The aim was a band gap of 3.56 eV for LaLuAl2O6 (I-42m), to within 0.02 eV, by adjusting the biaxial strain in the (100) plane. The calculations used PBEsol in the unnamed code. Please keep in mind that only -2.4, -1.2, 0, +1.2 and +2.4 % can be computed. Intermediate settings are not accessible.

At 0 %, the calculation gives 3.80 eV.

That is too high, and a single run does not show which way to go, so the next run was at +2.4 %. It gave 3.56 eV.

With the result inside the tolerance, the search stops at this point.